Which of 11 crystals that contain oxygen has a band gap of 3.88 eV, within 0.20 eV? To answer this, the band gap was calculated one candidate at a time using PBEsol in VASP.

The table below gives the formation energy for each candidate, taken from earlier calculations.

| candidate | structure | formation energy (eV/atom) |
|---|---|---|
| NaLiNb2O6 | R32 | −2.610 |
| TiCrCO | Cm | −1.329 |
| Li4SiO4 | Cmcm | −2.440 |
| RbKTa2O6 | Amm2 | −2.723 |
| LiMnO2 | P-1 | −1.924 |
| Y2AlInO6 | R3 | −2.990 |
| HfSi2Ge4SnO16 | C2/m | −2.194 |
| KTiSeO | Pmm2 | −1.582 |
| Al2PbO4 | Ama2 | −2.543 |
| Ti3GeO4 | Imm2 | −2.245 |
| TaFePb2O6 | Pmna | −1.838 |

For crystals that contain oxygen, earlier results indicate that a higher formation energy usually goes together with a smaller band gap. This helped in deciding which candidate to try.

The first candidate is HfSi2Ge4SnO16, whose band gap comes out as 2.13 eV. The result is too low, which points to a lower formation energy. The next candidate is therefore NaLiNb2O6, with a formation energy of −2.610 eV/atom, and it gives 2.31 eV. This is too low, so the next candidate should have a lower formation energy: Y2AlInO6, with a formation energy of −2.990 eV/atom, which gives 3.73 eV. Since this result lies within the tolerance, this crystal is the one being looked for, and the search was complete after three runs.